The question now is at which share of Ta replaced by Ti the lattice parameter a of TaC (rock salt) reaches 4.376 Å, to within 0.007 Å. I answer it with PBEsol calculations in VASP. For this question I work with the settings 0, 25, 50, 75 and 100 % only, because those are the ones at which a run can be done.

To start, I take 0 % and get 4.443 Å. My first run used a setting at one end of the range, and the value came out too high. That leaves settings on one side only, so I try 50 % next, which gives 4.377 Å. This is near enough to 4.376 Å, and the search is finished.